This search looks for the pressure at which Pd4SiGe (P-6m2) reaches a lattice parameter c of 5.6688 Å, within 0.0060 Å. I ran the calculations with PBE in GPAW 26.7.0. My runs are restricted to a fixed set of settings, namely 0, 1.5, 3, 4.5 and 6 GPa.

At 0 GPa, the first result was 5.7035 Å.

The last value was too high. Because pressure usually shortens the lattice parameters, I chose 1.5 GPa for the next run, and it gave 5.6688 Å. The result lies within the tolerance of the target, so no further runs are needed.